At what biaxial strain in the (0001) plane does the mean nearest-neighbour distance of BaAlGeH (P3m1) reach 2.1358 Å, within 0.0020 Å? Calculations with PBEsol in VASP were used to find out. Bear in mind that we can only look at -2, -1, 0, +1 and +2 %, since those are the settings for which runs can be done here.

At 0 %, the starting point, the result is 2.1480 Å.

The value so far is too high. Since stretching a crystal usually moves its atoms apart, the next setting to try is -1 %, which gives 2.1372 Å. That meets the target within the tolerance, which ends the search after two runs.